The aim here is a mean nearest-neighbour distance of 2.037 Å for HfO2 (P4_2/nmc), to within 0.002 Å, by adjusting the biaxial strain in the (001) plane. Each trial is a calculation with MACE-MPA-0 in MACE. The calculations can only be carried out at a fixed set of settings, namely -3, -2, -1 and 0 %.

Starting at 0 %, the calculation returns 2.062 Å. It is known that stretching a crystal usually moves its atoms apart. Because the result obtained so far is too high, the next run uses −1 %, and it yields 2.053 Å. Following a straight line through the latest two runs leads to roughly −2.8 %. At −3 %, the closest setting, the value is 2.032 Å. With the target caught between −3 % and −1 %, a run at −2 % comes next. The result is 2.043 Å. The target of 2.037 Å lies between the results for −3 % and −2 %, two neighbouring settings, but neither of them comes within the tolerance. The closer of the two is −3 %, with 2.032 Å. A straight line drawn between the two results would reach the target at about −2.5 %.

A summary of all these runs, in the order in which they were made, is given in the table.

```
strain (%),mean nearest-neighbour distance (Å)
0,2.062
-1,2.053
-3,2.032
-2,2.043
```